Which of the crystals of space group I4/mmm comes closest to the wanted density

Which of 10 crystals of space group I4/mmm has a density of 20.317 g/cm³, within 0.600 g/cm³? To find out, we calculate the density for one candidate after another with PET-MAD-S 1.6 in UPET. For guidance, the table below gives the known mean atomic mass of each candidate.

| candidate | mean atomic mass (u) |
|---|---|
| Sc3BN4 | 25.21 |
| ZrTi2N3 | 38.16 |
| In2Ag | 112.50 |
| Bi2Cl5F | 76.78 |
| LaCd4 | 117.71 |
| Lu2Sc2AsP3 | 75.96 |
| RhIr3 | 169.89 |
| BaIr2B2 | 108.68 |
| VIr3 | 156.90 |
| Hf2TiC3 | 73.48 |

Among crystals of space group I4/mmm, a higher mean atomic mass has mostly gone together with a higher density in earlier results. We use this to choose the next candidate.

Starting with Lu2Sc2AsP3, the density is 6.201 g/cm³. Because the result is too low, we choose RhIr3 next, whose mean atomic mass of 169.89 u is higher. Its value is 19.963 g/cm³. That matches the target of 20.317 g/cm³ closely enough, and this crystal is the one the search was after.